# Selecting one of the crystals of two elements by its formation energy

The question here is which of 9 crystals of two elements has a formation energy of -3.1579 eV/atom, to within 0.0200 eV/atom. I calculated the formation energy of the candidates one after another with LDA, using Quantum ESPRESSO. I list below the mean atomic mass of each candidate, which is known in advance.

| candidate | structure | mean atomic mass (u) |
|---|---|---|
| In4Au3 | I4/mmm | 150.0 |
| NiCu | CsCl type | 61.1 |
| NbRe5 | Cmmm | 170.7 |
| CuHg3 | Cu3Au type | 166.3 |
| TaPd | P4/mmm | 143.7 |
| Ni3Ge | Cu3Au type | 62.2 |
| W2Mo | P-3m1 | 154.5 |
| SiO2 | C222_1 | 20.0 |
| Ni3Sn4 | C2/m | 93.0 |

For crystals of two elements, previous results indicate that the formation energy is mostly higher when the mean atomic mass is higher. This guided my selection. The search opened with NbRe5, which yielded 0.1437 eV/atom. That is too high. Moving to a lower mean atomic mass, I calculated SiO2, whose mean atomic mass is 20.0 u, and found -3.1511 eV/atom. This agrees with -3.1579 eV/atom within the tolerance, so no further candidates needed to be examined.